### Which of the crystals that contain bismuth comes closest to a target minimum direct gap?

Problem: among 10 crystals that contain bismuth, find one with a minimum direct gap within 0.100 eV of 3.198 eV. Method: HSE06, in the unnamed plane-wave code, calculating one candidate after another. The atomic positions and cell shapes come from an earlier relaxation with PBEsol.

For each candidate, the mean atomic mass is known in advance. It is listed here.

| candidate | structure | mean atomic mass (u) |
|---|---|---|
| SrBiClO2 | Cmcm | 73 |
| Al2BiSb | R3m | 96 |
| AlGa2BiO6 | Cm | 47 |
| Cs2InBiBr6 | Fm-3m | 107 |
| Cs2CuBiCl6 | Fm-3m | 75 |
| B3BiO6 | C2 | 34 |
| Bi4Te3Se3 | Pm | 146 |
| YBi2ClO4 | P4/mmm | 76 |
| CaLiBi | P4/nmm | 85 |
| SrBiBrO2 | Cmcm | 82 |

Earlier calculations on crystals that contain bismuth show that the minimum direct gap mostly decreases as the mean atomic mass increases. This rule, which we apply only to crystals that contain bismuth, guides the choice. Our first choice is Al2BiSb, which gives 1.078 eV. Too low. We therefore choose AlGa2BiO6, whose mean atomic mass is lower (47 u), and find 3.679 eV. The result is above the target. The next candidate should have a higher mean atomic mass, so we take Cs2CuBiCl6 (75 u) and obtain 3.135 eV. The result fits the target of 3.198 eV, so this is the crystal we wanted. In all, the search took three runs.